Here the target is a bulk modulus of 60 GPa for Mg2Ge (antifluorite), within 1 GPa, and the quantity we vary is the pressure. Calculations are done with PBEsol in VASP 6.6.1. Keep in mind that calculations are available only at 0, 1.5, 3 and 4.5 GPa, so the answer has to be one of these settings.

We start at 0 GPa and obtain 53 GPa.

A value that is too low at an extreme setting leaves only one direction open. Accordingly, 1.5 GPa was examined next, and it gave 60 GPa. The target is met within the tolerance, and the search is complete.